### Density of KLaHf2O6 (P4/mmm) and the pressure required for a given value

Which pressure gives KLaHf2O6 (P4/mmm) a density of 7.720 g/cm³, to a tolerance of 0.010 g/cm³? Runs with PBEsol in VASP 6.6.1 settle the question. Runs can be performed only at 0, 1.5, 3 and 6 GPa.

The search begins at 6 GPa, which gives 7.963 g/cm³. The search has so far produced a value that is too high. Because pressure raises the density, it proceeds to 3 GPa, where the result is 7.843 g/cm³. From the last two runs, a linear estimate puts the target at about -0.1 GPa. At 0 GPa, the nearest setting to this, the result is 7.717 g/cm³. That result lies within the tolerance, and the search is complete.